Target effective hole mass within crystals of three elements

Among 11 crystals of three elements, the search looks for an effective hole mass of 1.534 mₑ, within 0.020 mₑ. Each candidate is calculated in turn with revPBE+D3(BJ) in GPAW. Earlier calculations give the following band gap for the candidates.

| candidate | structure | band gap (eV) |
|---|---|---|
| Al2GaSb3 | P3m1 | 0.7 |
| Al3InN4 | P3m1 | 1.4 |
| Al4SeS3 | P3m1 | 1.2 |
| Cs2IF | R-3m | 3.8 |
| KLuS2 | R-3m | 2.3 |
| CsLuS2 | R-3m | 2.1 |
| RbLuS2 | R-3m | 2.3 |
| Al4Se3S | P3m1 | 1.1 |
| Zn4SeS3 | P-43m | 2.0 |
| Al2GaP3 | P3m1 | 1.6 |
| Al2SeS | P-6m2 | 1.2 |

Earlier results for crystals of three elements show that those with a larger band gap mostly have a larger effective hole mass. This guides the choice here. First: Al2GaSb3, with an effective hole mass of 0.134 mₑ. Below the target. A larger band gap is tried with Cs2IF (3.8 eV), which gives 1.535 mₑ. That matches the target of 1.534 mₑ, so this is the crystal sought. The search ends after two runs.